For MgSn5O6 (P4mm), we search for the biaxial strain in the (001) plane that yields a band gap of 0.910 eV, allowing a deviation of 0.020 eV. Each trial is a calculation with rev-vdW-DF2 in VASP. The calculations, however, can only be carried out at -2, -1, 0, +1 and +2 %, and at no other settings.

A first calculation at 0 % returns 0.687 eV. The value so far lies below the target. Since one run cannot show the direction to go, we try +2 % next and obtain 0.922 eV.

This meets the target of 0.910 eV within the tolerance, and so the search is finished. If we interpolate between the calculated points, the value of exactly 0.910 eV corresponds to roughly +1.90 %.